At what thickness of a film with (110) faces does the electron affinity of CdSe (zinc blende) reach 4.16 eV, to within 0.03 eV? In this example we answer that question with LDA calculations in GPAW 26.7.0. The crystal structures used here had already been relaxed with PBEsol, which is a different method. Each calculation has to use one of the settings listed here: 4.3, 6.5, 8.6 and 10.8 Å.

A first run at 8.6 Å returns 4.67 eV. The value is too high, but with only one run we do not yet know which direction to take. A second run at 10.8 Å gives 4.77 eV. We moved in the wrong direction. Going to the other side, at 6.5 Å, gives 4.48 eV. The last step went the right way but not far enough, so we go further, to 4.3 Å. This gives 4.16 eV. This lies within the tolerance, so the search is finished after four runs.

Here, in order, is the full list of runs that we have just worked through.

<table>
<tr><th>thickness (Å)</th><th>electron affinity (eV)</th></tr>
<tr><td>8.6</td><td>4.67</td></tr>
<tr><td>10.8</td><td>4.77</td></tr>
<tr><td>6.5</td><td>4.48</td></tr>
<tr><td>4.3</td><td>4.16</td></tr>
</table>